Finding the biaxial strain in the (001) plane that gives Nb2W3 (Fmmm) a chosen in-plane stress

For Nb2W3 (Fmmm), an in-plane stress of 10.5 GPa is targeted, with a tolerance of 1.0 GPa. The biaxial strain in the (001) plane is varied, and each setting is calculated with PBEsol in VASP 6.6.1. The search is restricted to -3, -1.5, +1.5 and +3 %, since runs are possible at these settings alone.

At -1.5 %, the result is -6.7 GPa.

The value obtained so far was too low. It is known that more stretching needs more tensile stress. The next run therefore used +3 %, on the side this points to. It gave 10.1 GPa.

This result lies within the tolerance, so the search ends here.